Using SIESTA and LDA, we look for the strain along [110] under uniaxial stress at which the calculated volume per atom of AgSbSe2 (P4/mmm) equals 22.87 Å³, allowing a deviation of 0.02 Å³. For this task, the runs have been set up at -0.75, 0, +0.75 and +1.5 % and at no other settings.

A first run at 0 % gives a value of 22.68 Å³.

Our current result is too low, and we know that stretching a crystal usually gives it more volume. This tells us which side of the range to search, and the next run, with +1.5 %, gives 22.88 Å³. This lies within the tolerance of the target, so the search ends here.